Among 9 films that contain calcium, a crystal with a minimum direct gap of 5.8 eV, within 0.2 eV, is sought. Each minimum direct gap comes from an LDA calculation in SIESTA 5.4.2, done one candidate after another.

For the candidates, earlier calculations provide the mean nearest-neighbour distance listed here.

```
candidate,crystal structure,film,mean nearest-neighbour distance (Å)
CaSiGe(11-20),R3m,9.7 Å,2.5846
CaMgS2(10-10),R-3m,6.7 Å,2.4918
Ca2SnO4(010),Pbam,9.7 Å,2.1208
CaTe(110),rock salt,11.1 Å,3.0558
Ca3Mg2Cl10(001),–,"10 Å, Mg at the surface",2.4910
CaZn2Sb2(11-20),P-3m1,4.4 Å,2.7094
CaSO4(001),Cmcm,3.5 Å,1.6430
Sr2Ca3Cl10(001),–,"10 Å, Sr at the surface",2.6929
Ba2Ca3Cl10(001),–,"10 Å, Ba at the surface",2.7088
```

Among films that contain calcium, a larger mean nearest-neighbour distance has mostly gone with a smaller minimum direct gap in earlier results. The search uses this as a guide.

For the first candidate, CaTe(110), the result is 1.2 eV. Ca2SnO4(010) follows, as its mean nearest-neighbour distance of 2.1208 Å is smaller and the last result was too low. The result is 2.7 eV. Too low. Next comes CaSO4(001), whose mean nearest-neighbour distance is smaller at 1.6430 Å, and it gives 5.7 eV. The search is complete, since this crystal's result is within the tolerance.